This section searches for the pressure that gives Rh (fcc) a bulk modulus of 396.1 GPa, with a tolerance of 5.0 GPa. All runs use PBEsol, as implemented in Quantum ESPRESSO. Calculations are available only at 0, 5, 10, 15 and 20 GPa.

The search begins at 0 GPa, with a result of 297.3 GPa. The first run sat at the limit of the available settings and fell short of the target. The next run, with 10 GPa, gives 347.5 GPa.

Drawing a straight line through the last two results gives about 19.7 GPa for the target. We use 20 GPa, the nearest available setting, and obtain 395.8 GPa. The target value 396.1 GPa is reached within the tolerance, which ends the search.